In this section, 12 crystals of space group C2/m were searched for one with a transverse speed of sound of 5.645 km/s to within 0.100 km/s. The runs were made one after another with PET-MAD-S 1.6 in UPET 0.3.1. Before the search, the mean atomic mass of every candidate was available. These values are listed in the table that follows.

| candidate | mean atomic mass (u) |
|---|---|
| Hf2Ti3NbN6 | 56.46 |
| Si3Ge | 39.22 |
| TaWSi4 | 79.52 |
| Hf3P4 | 94.20 |
| Mg3SbAs | 53.92 |
| BaSrGa8 | 78.27 |
| Hf4CdPt | 170.24 |
| Ca3Zr2HfN6 | 47.10 |
| Ta2I | 162.93 |
| V2Cd2O7 | 39.88 |
| Ti3CN2 | 30.60 |
| Na3Li3Br2Cl4 | 32.62 |

In choosing among the candidates, use was made of earlier results for crystals of space group C2/m: those with a higher mean atomic mass had mostly shown a lower transverse speed of sound.

1. A first calculation, for TaWSi4, gave a transverse speed of sound of 3.963 km/s.
2. The result fell short of the target, and a candidate with a lower mean atomic mass was chosen, Ti3CN2 at 30.60 u. This gave 5.686 km/s.

With this, the crystal in question had been found, and the search concluded.